## The strain along [001] under uniaxial stress that gives TaNb3CN3 (Pmm2) a chosen density

The aim is to find the strain along [001] under uniaxial stress at which the density of TaNb3CN3 (Pmm2) reaches 9.670 g/cm³, within 0.005 g/cm³. Calculations with PBE in CP2K 2026.2 answer this. Calculations could be carried out at -1, -0.5, 0, +0.5 and +1 % and at no other settings.

Run one is at 0 %, with a result of 9.655 g/cm³. The value obtained so far is too low. Since stretching a crystal usually lowers its density, the search moves to −1 %. This run gives 9.709 g/cm³. Fitting a straight line to the last two runs points to about −0.28 %. We take −0.5 % as the nearest option. The result is 9.681 g/cm³. Between −0.5 % and 0 % there is no further setting to try. The target of 9.670 g/cm³ falls between their results, yet neither is close enough. Of the two, −0.5 % comes closest with 9.681 g/cm³. A straight line through both results crosses the target at roughly −0.29 %.